## A prescribed lattice parameter a for Li2TaNbO6 (P4/m) and the pressure required to reach it

The aim is to find the pressure that brings the lattice parameter a of Li2TaNbO6 (P4/m) to 5.351 Å, within 0.004 Å. This is done by a sequence of calculations with MACE-MPA-0 in MACE. The settings open to calculation are restricted to 0, 1.5, 3 and 6 GPa.

A value of 5.437 Å results from the first run, at 0 GPa.

The value obtained so far is too high. Since pressure usually shortens the lattice parameters, the next run is made at 1.5 GPa, which gives 5.414 Å.

A linear estimate from the last two runs places the target at about 5.6 GPa. The run is therefore made at 6 GPa, the nearest available setting, and yields 5.354 Å.

Since this falls within the tolerance, the search is complete, three runs having been made.